Search for a target estimated Vickers hardness among crystals that contain indium

Calculations with PBEsol in SIESTA 5.4.2, made for one candidate at a time, are used to identify which of 13 crystals that contain indium has an estimated Vickers hardness of 3.05 GPa, within 0.10 GPa. For each candidate, the bulk modulus is known from earlier calculations and is given here.

| candidate | structure | bulk modulus (GPa) |
|---|---|---|
| InSb | wurtzite | 43 |
| InSb | zinc blende | 44 |
| In4Sb3P | P-43m | 47 |
| Ga3InAs4 | P-43m | 53 |
| In5As2N3 | I-4m2 | 86 |
| In3As2P | I-4m2 | 60 |
| In5Sb3As2 | I-4m2 | 47 |
| AlInP2 | P-4m2 | 75 |
| GaInSbAs | Pmm2 | 52 |
| GaIn2Sb2As | Imm2 | 49 |
| Al3InP4 | P-43m | 79 |
| AlIn2Sb3 | I-4m2 | 47 |
| AlInAs2 | P-4m2 | 64 |

Previous results show a trend within crystals that contain indium: a higher bulk modulus mostly goes with a higher estimated Vickers hardness. The search uses this to choose.

Calculation begins with Al3InP4, which gives 6.24 GPa.

A lower bulk modulus is needed after this high result, and InSb (wurtzite), at 43 GPa, is calculated next, giving 3.04 GPa.

This crystal is therefore the one sought, and the search ends.